## Tuning the band gap of AlGaSbAs (R3m) by biaxial strain in the (0001) plane

To find the biaxial strain in the (0001) plane that gives AlGaSbAs (R3m) a band gap of 0.87 eV (within 0.01 eV), we ran a series of HSE06@PBE calculations in GPAW. The structures used here were first relaxed with PBE. The tabulated values were then calculated on those fixed structures. Keep in mind that the calculations are available at -1, 0, +1 and +2 % and at no other settings.

We start at +2 %. This gives 0.68 eV. Starting from an extreme setting, the first result was too low. Settings on that side are exhausted by definition, so we move inward to 0 %. The result there is 0.84 eV. The last step went the right way but not far enough. Going further, to −1 %, gives 0.89 eV. The target of 0.87 eV is bracketed by −1 % and 0 %, two neighbouring settings, and no available setting hits it within the tolerance. We report −1 % as the closest, at 0.89 eV. Drawing a straight line between the two results gives a crossing at about −0.6 %.